Locating the strain along [0001] under uniaxial stress that yields a desired uniaxial stress for Mg5Co9P7 (P-6)

At which strain along [0001] under uniaxial stress does the uniaxial stress of Mg5Co9P7 (P-6) reach 1.45 GPa, within 0.30 GPa? We answer this with PET-OMat-S calculations in UPET. Only the settings -2, -1, +1 and +2 % are admissible for the calculations.

We start at -2 % and obtain -2.60 GPa.

+1 % is chosen next because the value is too low and more stretching needs more tensile stress. This run gives 1.30 GPa.

The result is close enough to the target of 1.45 GPa, so no further runs are needed.